This section determines the strain along [001] under uniaxial stress that brings the volume per atom of Ni3Cu3Sn2 (Pmm2) to 13.57 Å³ within 0.01 Å³. The calculations use SevenNet-0 in SevenNet. We can run the calculation only at 0, +1.2, +2.4 and +3.6 %.

The first run, at +1.2 %, gives 13.54 Å³. The value so far is too low. Since stretching a crystal usually gives it more volume, the next run moves to +3.6 %, which gives 13.61 Å³.

The last two runs, joined by a straight line, point to roughly +2.2 %. We choose +2.4 %, the nearest available setting, and find 13.57 Å³. This lies within the tolerance, and the search ends after three runs.